# WSnO5 (I4mm): the pressure needed for a target minimum direct gap

For WSnO5 (I4mm), the pressure is sought that brings the minimum direct gap to 2.49 eV, within 0.02 eV, using PBE calculations in GPAW. Calculations are available only at 0, 1.5, 3 and 6 GPa.

Run one, at 0 GPa: 2.17 eV. An extreme setting was tried first and returned a value below the target. The search continues on the one side left, with 1.5 GPa, which gives 2.33 eV.

A straight line through the last two runs reaches the target at about 3.0 GPa. The nearest available setting, 3 GPa, gives 2.48 eV. The value falls within the tolerance, and no further runs are needed.

For reference, the full set of runs follows in chronological order.

| pressure (GPa) | minimum direct gap (eV) |
|---|---|
| 0 | 2.17 |
| 1.5 | 2.33 |
| 3 | 2.48 |